Matching a target mean nearest-neighbour distance across crystals of space group P3m1

This search asks which of 15 crystals of space group P3m1 has a mean nearest-neighbour distance of 2.8596 Å, within 0.0400 Å. We calculate the mean nearest-neighbour distance with MACE-MPA-0 in MACE 0.3.16, one candidate at a time. The following table gives the known mean atomic mass for all candidates.

| candidate | mean atomic mass (u) |
|---|---|
| ZnHgPbS3 | 95 |
| GaCuO2 | 41 |
| Al3Ga3AsP5 | 43 |
| TiMnSbAs | 75 |
| ScAl2InN4 | 34 |
| CoPd3Te2Se2 | 99 |
| GeSnPb4 | 170 |
| TiIn2Ag | 96 |
| Al2Ga3InN6 | 38 |
| Mn2HgS3 | 68 |
| Cu2TeSe | 83 |
| Ga3AlN4 | 37 |
| VSiC2 | 26 |
| IrMo3 | 120 |
| Mg2Zn2SeS3 | 44 |

The search draws on a trend from earlier results: crystals of space group P3m1 with a higher mean atomic mass mostly have a larger mean nearest-neighbour distance.

We start with CoPd3Te2Se2, whose mean nearest-neighbour distance comes out as 2.6623 Å. To raise the value, the next candidate is IrMo3, with a higher mean atomic mass of 120 u. It gives 2.7342 Å. A straight line through the last two results puts the target at a mean atomic mass of about 157 u. Among the remaining candidates, GeSnPb4 comes nearest (170 u), and it gives 2.8596 Å. With this result inside the tolerance, the search is complete.